A search by band gap among crystals that contain lead

Calculations with r2SCAN in VASP 6.6.1, one candidate at a time, should find which of 14 crystals that contain lead has a band gap of 1.0 eV within 0.1 eV. Earlier calculations provide the following values of the formation energy for the candidates.

| candidate | structure | formation energy (eV/atom) |
|---|---|---|
| NbFePb2O6 | P4/mmm | −1.97 |
| Na2PbO2 | C2/c | −1.35 |
| HgPb2Te2Se | I4/mmm | −0.35 |
| ZnPbS2 | P4mm | −0.47 |
| Ta2PbBi2O9 | I4/mmm | −2.27 |
| Cd3PbS4 | R3m | −0.69 |
| Cs3Sr2PbCl9 | P-3m1 | −2.32 |
| Pb8Se5S3 | C2/m | −0.68 |
| NbPb2BiO6 | Amm2 | −1.83 |
| LaZn3SiPb | P6_3/mmc | −0.03 |
| ZnPb4Te5 | C2/m | −0.42 |
| Au3Pb | Cu3Au type | 0.07 |
| Hg2Pb6Se5S3 | Pm | −0.54 |
| MgPb2S3 | Immm | −0.94 |

Earlier results for crystals that contain lead show that those with a higher formation energy mostly have a smaller band gap, and this guides the choice of the next candidate.

For Cs3Sr2PbCl9, the first candidate, the calculated band gap is 5.0 eV.

This is too high, so the next candidate has a higher formation energy: LaZn3SiPb, with −0.03 eV/atom. It gives 0.0 eV.

A linear estimate from the last two results points to a formation energy near −0.49 eV/atom. The closest remaining candidate is ZnPbS2 (−0.47 eV/atom), which yields 0.0 eV.

The value falls short, so the search moves to a lower formation energy. MgPb2S3, at −0.94 eV/atom, returns 0.9 eV.

The crystal thus fulfils the condition, and the search ends after four runs.